Tuning the strain normal to the plane of Zr2Br5Cl3 (P1) by biaxial strain in the (010) plane

At which biaxial strain in the (010) plane does the strain normal to the plane of Zr2Br5Cl3 (P1) reach -0.49 %, within 0.09 %? Calculations with PET-OMat-S+D3(BJ) in UPET answer the question. Calculations are available only at -2.4, -1.2, +1.2 and +2.4 %.

The calculation at -1.2 %, the first in the series, gives 0.47 %. The value found up to this point is too high. A crystal that is stretched in a plane usually gets thinner across it, so the search moves to +1.2 %, where the result is -0.44 %. That is close enough to the target of -0.49 %, and the search stops here.